### The biaxial strain in the (001) plane required for a given volume per atom of NiSi2 (fluorite)

This entry determines the biaxial strain in the (001) plane at which NiSi2 (fluorite) attains a volume per atom of 13.709 Å³, within a tolerance of 0.020 Å³. The calculations use MACE-MPA-0 and were run in MACE 0.3.16. Calculations can be performed only at the following settings: -1.2, 0, +1.2 and +2.4 %.

At 0 %, the starting point, the result is 13.468 Å³. The next run uses +1.2 % and gives 13.593 Å³. This setting was chosen because the value so far was too low, and stretching a crystal usually gives it more volume. On a linear estimate from the preceding two runs, the target should be met near +2.3 %. The next run is at +2.4 %, the nearest setting available, and gives 13.720 Å³. The result is thus close enough to the target, and the search is complete after three runs.